Using PET-MAD-S 1.6 in UPET, I went through 12 crystals of space group Cm that contain tin one at a time to find one with a density of 5.5 g/cm³, allowing 0.1 g/cm³. The mean atomic mass of each candidate was already known and is listed below.

| candidate | mean atomic mass (u) |
|---|---|
| Si3Ge4Sn2C | 62 |
| PtSnTe2S2 | 106 |
| Ge2Sn | 88 |
| Si11Sn | 36 |
| GeSnSb2Te5 | 119 |
| Si6GeSnC8 | 28 |
| GeSn5 | 111 |
| Ge3Sn5C2 | 84 |
| Si7Ge3Sn3C | 56 |
| In5Ag4Sn3 | 113 |
| Si4Ge3Sn3 | 69 |
| Si7Sn9 | 79 |

Among crystals of space group Cm that contain tin, earlier results showed mean atomic mass and density mostly rising together: a higher mean atomic mass usually meant a higher density. This guided the choice.

1. My first pick was Si11Sn, with a result of 2.8 g/cm³.
2. Since the value was too low, I went for Ge2Sn, with a higher mean atomic mass of 88 u. It came out at 5.4 g/cm³.

That matched the target of 5.5 g/cm³ within the tolerance, which made this crystal the answer.